Task: among 12 crystals that contain carbon, locate one whose minimum direct gap lies within 0.2 eV of 3.3 eV. Each candidate gets its own HSE06@PBE calculation in GPAW. We take structures that were relaxed beforehand with PBEsol, not with the method of these calculations. The table below gives the mean atomic mass, known in advance, for each candidate.

| candidate | structure | mean atomic mass (u) |
|---|---|---|
| CaSe3C | R-3c | 57.8 |
| CO2 | C222_1 | 14.7 |
| GaC2N | P222_1 | 26.9 |
| Ge2CO6 | C2 | 28.1 |
| Al2CS | R3m | 24.5 |
| SrHfCO | P3m1 | 73.5 |
| Li2CN2 | I4/mmm | 10.8 |
| LiCO2 | P2_1/c | 12.7 |
| BaC2 | I4/mmm | 53.8 |
| GeC3O8 | C2 | 19.7 |
| Lu2H2C | I-4m2 | 72.8 |
| SnC | P3m1 | 65.4 |

Among crystals that contain carbon, a higher mean atomic mass mostly goes with a smaller minimum direct gap, according to earlier results. The search uses this to pick candidates. First candidate: SnC. Its minimum direct gap comes out at 1.6 eV. Too low. We pick BaC2 with a lower mean atomic mass of 53.8 u and obtain 3.2 eV. This crystal is the one the search looks for, so it stops here.